We want to find, among 11 crystals that contain ruthenium, a crystal with a formation energy of -1.438 eV/atom, allowing 0.050 eV/atom either way. The formation energy is calculated one candidate after another with PBEsol in the unnamed code. We start from what earlier calculations have already established, namely the mean nearest-neighbour distance of each candidate, given in the table that follows.

| candidate | structure | mean nearest-neighbour distance (Å) |
|---|---|---|
| Nb2RuC | P6_3/mmc | 2.310 |
| TaRuGe | P-6m2 | 2.584 |
| Ta3Ru2W | P4/mmm | 2.721 |
| Y2Fe3Ru3Si4 | P2/m | 2.455 |
| Al3NiCuRu | Cmcm | 2.463 |
| CoRuSiGe | P2_1 | 2.343 |
| SrCaZrRuO6 | I-4 | 2.088 |
| V5Ru | Cmmm | 2.543 |
| Fe2RuSn3 | Imma | 2.598 |
| Co2RuSi6 | P-3m1 | 2.287 |
| RuW | Pmma | 2.673 |

To guide the choice, we use what earlier results for crystals that contain ruthenium show, namely that a larger mean nearest-neighbour distance usually comes with a higher formation energy.

1. The search opens with Ta3Ru2W, whose formation energy is -0.275 eV/atom.
2. Since the result is too high, we choose CoRuSiGe, whose mean nearest-neighbour distance of 2.343 Å is smaller. The calculation gives -0.450 eV/atom.
3. This is too high, so we turn to a crystal with a smaller mean nearest-neighbour distance: Co2RuSi6, whose mean nearest-neighbour distance is 2.287 Å. It gives -0.494 eV/atom.
4. We are above the target and therefore move to a smaller mean nearest-neighbour distance. For SrCaZrRuO6, at 2.088 Å, we find -2.607 eV/atom.

Having completed four runs, we can state the outcome of the exercise. The rule of the search, read against the results obtained, requires a mean nearest-neighbour distance between 2.088 Å and 2.287 Å if the crystal is to reach -1.438 eV/atom. Since none of the remaining candidates has a mean nearest-neighbour distance in that range, the search stops here without a match, the nearest result being -0.494 eV/atom for Co2RuSi6.